## On the effective electron mass of crystals that contain germanium and the choice of a crystal with a set value

Which of 9 crystals that contain germanium comes to an effective electron mass of 0.66 mₑ, within 0.01 mₑ, was determined through successive SCAN calculations in GPAW, one candidate per run. The atomic positions and cell shapes had been optimized beforehand with PBE. For each candidate, the band gap had already been calculated. These values are as follows.

```json
[
  {"candidate": "ZrTiGe2O6 (Fm-3m)", "band gap (eV)": 1.8},
  {"candidate": "HfGeO4 (P2/c)", "band gap (eV)": 3.8},
  {"candidate": "Rb2GeF6 (P-3m1)", "band gap (eV)": 6.5},
  {"candidate": "HfGeO4 (P-4m2)", "band gap (eV)": 1.3},
  {"candidate": "Hf2SiGeO8 (Immm)", "band gap (eV)": 2.1},
  {"candidate": "SiGeO4 (F-43m)", "band gap (eV)": 4.8},
  {"candidate": "HfGeO4 (Cmmm)", "band gap (eV)": 2.0},
  {"candidate": "Mg2GeSnO6 (R3)", "band gap (eV)": 2.8},
  {"candidate": "MgGeN2 (P3m1)", "band gap (eV)": 0.3}
]
```

For crystals that contain germanium, earlier calculations indicate that the effective electron mass is mostly larger where the band gap is larger. The search made use of this.

The initial candidate, HfGeO4 (P-4m2), has a calculated effective electron mass of 0.27 mₑ. As the value is below the target, Rb2GeF6 is chosen next for its larger band gap of 6.5 eV, and it gives 0.66 mₑ. Its result meets the target of 0.66 mₑ within the tolerance, which identifies it as the crystal sought.